Among 10 point defects in crystals that contain beryllium, the search looks for one whose substitution energy comes to 6.61 eV, give or take 0.30 eV, calculating candidates one by one with r2SCAN in the unnamed code.

What earlier calculations tell us about the distance to the site's neighbours of the candidates is summarised in this table.

```
candidate    crystal structure                      defect  mean distance to neighbours (Å)
BeCdGe2P4                  I-4  Cu-doped, cell of 40 atoms                            2.266
BeS                zinc blende  Ge-doped, cell of 54 atoms                            2.271
BeO                   wurtzite   H-doped, cell of 72 atoms                            1.770
Be3P2                     Ia-3  Mg-doped, cell of 40 atoms                            2.434
BeCdSn2P4                  I-4  Sb-doped, cell of 32 atoms                            2.561
Zn5Be2Se3S4                R3m  Bi-doped, cell of 42 atoms                            2.543
BeAg2SiS4                  I-4  In-doped, cell of 40 atoms                            2.444
Zn4BeTe2Se3               Imm2  Li-doped, cell of 30 atoms                            2.587
BeSiN2                  Pna2_1  In-doped, cell of 32 atoms                            2.058
BeCdSn2As4               I-42m  Mg-doped, cell of 40 atoms                            2.553
```

Earlier results for point defects in crystals that contain beryllium offer a useful guide: among them, a larger distance to the site's neighbours mostly goes with a lower substitution energy. That pattern shapes the choice of which candidate to try.

For Mg-doped Be3P2, the first crystal tried, the result is −0.16 eV. That is too low, so the next candidate should have a smaller distance to the site's neighbours: In-doped BeSiN2, with 2.058 Å. It gives 6.72 eV. The result sits close enough to the target to settle the matter, and the search ends with this crystal after two runs.